We look for the biaxial strain in the (0001) plane that gives ZnSe (wurtzite) a minimum optical phonon frequency of 47 cm⁻¹, within 1 cm⁻¹. Each run is a PBEsol calculation in VASP 6.6.1. Runs were possible at a fixed set of settings only. These were 0, +1, +2 and +3 %.

At 0 %, the calculation gives 55 cm⁻¹. With +1 %, the value is 52 cm⁻¹. This setting comes next because the first run, at one end of the range, gave a value that was too high. Only one side was left to try. Draw a straight line through the last two points. It reaches the target near +2.7 %. At +3 %, the nearest option, the result is 46 cm⁻¹. This is close enough to the target of 47 cm⁻¹. The search stops after three runs.

For reference, the table shows each run from the search above, in the order they were made.

| strain (%) | min. optical phonon at Γ (cm⁻¹) |
|---|---|
| 0 | 55 |
| 1 | 52 |
| 3 | 46 |